The question is which of 11 tellurium-doped crystals has a substitution energy of 1.44 eV, within 0.06 eV. The substitution energy is calculated for one candidate at a time with rVV10 in the unnamed plane-wave code.

Earlier calculations already give the distance to the site's neighbours for every candidate, as listed here:

| candidate | crystal structure | defect | mean distance to neighbours (Å) |
|---|---|---|---|
| TaSe2 | P6_3/mmc | Te-doped, cell of 36 atoms | 2.8215 |
| Bi2Se3 | R-3m | Te-doped, cell of 35 atoms | 3.2289 |
| WS2 | P6_3/mmc | Te-doped, cell of 24 atoms | 2.5965 |
| SiS2 | CdI2 type | Te-doped, cell of 72 atoms | 2.6423 |
| CrCuBr4 | P2/m | Te-doped, cell of 24 atoms | 2.6173 |
| GaS | P6_3/mmc | Te-doped, cell of 32 atoms | 2.6349 |
| Sb8Se3 | R-3m | Te-doped, cell of 33 atoms | 3.0593 |
| GeS2 | P4_2/nmc | Te-doped, cell of 24 atoms | 2.6042 |
| SnS2 | P6_3mc | Te-doped, cell of 54 atoms | 2.7091 |
| Bi4Se3 | R-3m | Te-doped, cell of 28 atoms | 3.1051 |
| GeSe | Pnma | Te-doped, cell of 32 atoms | 2.8813 |

Among tellurium-doped crystals, earlier results indicate that a larger distance to the site's neighbours usually goes with a lower substitution energy. That trend is used to guide the search.

The first candidate is Te-doped TaSe2, and its substitution energy comes out at 0.78 eV.

That is too low, so the next candidate should have a distance to the site's neighbours that is smaller: Te-doped SnS2, with 2.7091 Å. It gives 1.41 eV.

This crystal fits the requirement, so no further candidates need to be checked.